Searching films with (010) faces that contain carbon for a wanted work function

The question is which of 10 films with (010) faces that contain carbon has a work function of 3.116 eV, to within 0.070 eV. To answer it, we calculate the work function candidate by candidate, using PBE in Quantum ESPRESSO. Each candidate's mean nearest-neighbour distance is known from earlier calculations, as shown in this table:

\begin{tabular}{lrrr}
\hline
candidate & crystal structure & film & mean nearest-neighbour distance (Å) \\
\hline
ZrTa2C3(010) & Immm & 4.6 Å & 2.1761 \\
Si2GeC5(010) & Cm & 7.5 Å & 1.6816 \\
Zr3Ti2VC6(010) & C2/m & 4.8 Å & 2.1521 \\
HfTa2V2C5(010) & Imm2 & 6.6 Å & 2.1230 \\
Zr2HfCN2(010) & Imm2 & 4.6 Å & 2.2152 \\
Ta3CN2(010) & Amm2 & 4.6 Å & 2.0244 \\
Zr3Ti2C5(010) & C2/m & 4.6 Å & 2.1458 \\
Nb3CN2(010) & Immm & 4.4 Å & 2.1541 \\
Zr3CN2(010) & Immm & 6.9 Å & 2.2498 \\
Ta2WCN2(010) & Amm2 & 13.8 Å & 2.0471 \\
\hline
\end{tabular}

For films with (010) faces that contain carbon, a larger mean nearest-neighbour distance mostly goes with a smaller work function, as earlier results show. That helps us decide which candidate to try. Our first candidate, Zr3CN2(010), gives 2.603 eV. The value is below the target. We move to a smaller mean nearest-neighbour distance and pick Zr3Ti2C5(010), with 2.1458 Å, which gives 3.125 eV. This crystal meets the target of 3.116 eV, so no more candidates need to be checked. In total the search took two runs.